Task: find the biaxial strain in the (0001) plane at which the volume per atom of CdH2O2 (P-3m1) reaches 10.15 Å³, within 0.02 Å³. Each run calculates the volume per atom with PBE+D3(BJ) in Quantum ESPRESSO. The available settings are -1, 0, +1 and +2 %. Runs at other settings are not possible.

Starting at 0 %, the result is 9.94 Å³. It is known that stretching a crystal usually gives it more volume. As the value so far is too low, +1 % is chosen next and yields 10.05 Å³. A straight line through the last two runs reaches the target at about +1.9 %. The nearest available setting, +2 %, gives 10.16 Å³. This meets the target 10.15 Å³ within the tolerance. The search ends here, after three runs.